### Setting the uniaxial stress of MgCdGeSnO6 (R3) by varying the strain along [1-100] under uniaxial stress

At which strain along [1-100] under uniaxial stress does the uniaxial stress of MgCdGeSnO6 (R3) reach -2.957 GPa, within 0.500 GPa? Runs with PET-MAD-S 1.6 in UPET 0.3.1 answer this. Only the settings -2, -1, +1 and +2 % are available for calculation, and no values in between can be run.

At +1 %, the first calculation gives 2.526 GPa. It is known that more stretching needs more tensile stress. Because the current value is too high, the next run used -1 % and obtained -2.741 GPa. That result is within the tolerance, and the search stops after two runs.